Using rigid-ion Morse in LAMMPS, the surface energy is calculated candidate by candidate until one of the 13 films that contain oxygen comes within 0.040 J/m² of 0.586 J/m².

Earlier calculations give the mean nearest-neighbour distance for every candidate, as listed here.

```
candidate	crystal structure	film	mean nearest-neighbour distance (Å)
Si2SnO6(001)	C2/c	10.2 Å	1.6647
TiCoO3(0001)	R-3	9.3 Å	1.9319
MgSiO3(11-20)	R3c	4.9 Å	1.7552
MgGeO3(001)	C2/c	10.3 Å	1.7626
Ba3Sc2O6(101)	I4/mmm	8.1 Å	2.2409
TiSnO4(010)	Cmmm	6.7 Å	1.9258
SnSiO4(010)	Cmmm	13.0 Å	1.8219
SrCa3O4(11-20)	R-3m	8.6 Å	2.3729
BaSr4O5(010)	Immm	10.4 Å	2.5820
MgO(100)	P4_2/mnm	8.3 Å	1.9230
TiGeO4(100)	P-42_1m	4.6 Å	1.7873
CoO(001)	rock salt	8.4 Å	2.1158
Mg5ZnO6(100)	C2/m	12.8 Å	2.1079
```

Among films that contain oxygen, a larger mean nearest-neighbour distance has mostly gone with a lower surface energy in earlier results, and the search uses this as a guide.

A first calculation for CoO(001) yields a surface energy of 1.000 J/m². Since the value is above the target, a candidate with a larger mean nearest-neighbour distance is chosen: SrCa3O4(11-20), at 2.3729 Å. Its result is 1.317 J/m². This does not fit the rule of thumb: the result for SrCa3O4(11-20) is further from the target, showing that mean nearest-neighbour distance alone does not settle it. The search continues. With the result too high, BaSr4O5(010) follows, having a larger mean nearest-neighbour distance of 2.5820 Å. It gives 0.565 J/m². This crystal is the one that was looked for, found after three runs.